### Screening crystals of three elements for a target effective hole mass

The aim is to find which of 9 crystals of three elements has an effective hole mass of 0.56 mₑ, within 0.04 mₑ. The effective hole mass is calculated for one candidate at a time with revPBE in Quantum ESPRESSO. Before the present calculations, each structure was relaxed with PBE. Earlier calculations give the band gap for every candidate, as shown in the following table.

```
candidate	band gap (eV)
ScGaN2 (R-3m)	1.51
NbAlO4 (I4_1/a)	2.97
YNbO4 (P-4m2)	1.73
Zn2TeSe (P3m1)	0.55
Na3Li3P2 (P3m1)	1.17
Si5SnC6 (Cm)	1.41
Y2ZnO4 (R3m)	2.44
ScAlN2 (R-3m)	0.84
ScInN2 (R-3m)	1.91
```

To steer the search, the trend from earlier results for crystals of three elements is used. Where the band gap is larger, the effective hole mass is mostly larger as well.

Starting with Na3Li3P2, the result is 0.51 mₑ. To bring the value up, Si5SnC6 is calculated next, with a larger band gap of 1.41 eV. It yields 0.57 mₑ. The value falls inside the tolerance. This is the crystal the search was for.